In this section, 12 bismuth-doped crystals were searched for one with a change in volume per atom of 1.2 % to within 0.2 %. The runs were made one after another with PBEsol in VASP 6.6.1.

Previous calculations supplied the distance to the site's neighbours of all candidates, which are set out in the following table.

```
candidate,crystal structure,defect,mean distance to neighbours (Å)
Ge3N4,I-43d,"Bi-doped, cell of 28 atoms",2.18
ScAuSn,half-Heusler,"Bi-doped, cell of 24 atoms",2.86
HfSn3O8,P2/m,"Bi-doped, cell of 24 atoms",2.20
Sn2Sb2Te5,Cm,"Bi-doped, cell of 36 atoms",3.12
Hf2Nb2CN3,Pm,"Bi-doped, cell of 32 atoms",2.37
BeCd2HgSe4,Pmm2,"Bi-doped, cell of 32 atoms",2.69
Cu2Sb,P4/nmm,"Bi-doped, cell of 24 atoms",2.81
Ba2SnO4,I4/mmm,"Bi-doped, cell of 35 atoms",2.20
Hf2Ti5N7,C2/m,"Bi-doped, cell of 28 atoms",2.34
SiGeSnN4,Pm,"Bi-doped, cell of 28 atoms",2.17
RhIr3O8,Cmmm,"Bi-doped, cell of 24 atoms",2.14
Sn4Pb2Te3Se3,P2/m,"Bi-doped, cell of 24 atoms",3.10
```

Earlier results for bismuth-doped crystals had shown that those with a larger distance to the site's neighbours mostly had a smaller change in volume per atom, and this guided the choice.

The first crystal calculated was Bi-doped Ba2SnO4. Its change in volume per atom came out at 2.4 %.

Too high a value led to Bi-doped Hf2Nb2CN3, whose distance to the site's neighbours of 2.37 Å was larger. The calculation gave 3.3 %.

With Bi-doped Hf2Nb2CN3, the search moved away from the target, contrary to the rule of thumb. The distance to the site's neighbours clearly did not account for everything, and the search continued. Since the result was too high, the search moved to Bi-doped Cu2Sb, a crystal with a larger distance to the site's neighbours of 2.81 Å. Its value was 1.1 %.

This crystal matched the target, and the search was complete after three runs.